Si7SnC8 (R3m): biaxial strain in the (0001) plane needed for a given band gap

At which biaxial strain in the (0001) plane does Si7SnC8 (R3m) have a band gap of 0.458 eV? Tolerance 0.010 eV. Runs use PBE in Quantum ESPRESSO 7.5. The available settings are -1, -0.5, 0, +0.5 and +1 %. Nothing in between can be run.

First run at -1 %: 0.266 eV.

The value from the first run was too low. That run was already at an end of the available settings. So the search moves to the one side left. Next is -0.5 %, with 0.335 eV.

A line through the last two points hits the target near +0.39 %. Closest option is +0.5 %. Got 0.462 eV.

Close enough to 0.458 eV. Search done after three runs.